# Finding the strain along [110] under uniaxial stress that gives SrC2 (I4/mmm) a set volume per atom

Goal: a volume per atom of 19.18 Å³ ± 0.03 Å³ for SrC2 (I4/mmm), by varying the strain along [110] under uniaxial stress. Calculations: r2SCAN, GPAW. Only the settings -2, -1, 0, +1 and +2 % are available for runs.

First, at 0 %, the result is 19.03 Å³. The value is too low. Since stretching a crystal usually gives it more volume, the next setting is +2 %, which gives 19.32 Å³. The last two runs, joined by a straight line, point to about +1.0 %. At +1 %, the closest available, the result is 19.17 Å³. This lies within the tolerance. Done after three runs.